Which strain along [010] under uniaxial stress gives AlGa3AsP3 (Cm) the transverse strain I wanted

To find the strain along [010] under uniaxial stress that brings the transverse strain of AlGa3AsP3 (Cm) to −0.8 % (within 0.1 %), I ran a series of WC calculations in GPAW 26.7.0. My runs are limited to -3, -1.5, +1.5 and +3 %, with nothing in between.

At −1.5 % the first calculation gives 0.4 %. The result so far is too high, and a crystal that is stretched in one direction usually shrinks across it. That points to +1.5 %, and the run there gave −0.4 %. A straight line through the last two runs reaches the target at about +3.0 %. The nearest setting I can use is +3 %, which gives −0.8 %. This is close enough to −0.8 %, so no further runs were needed.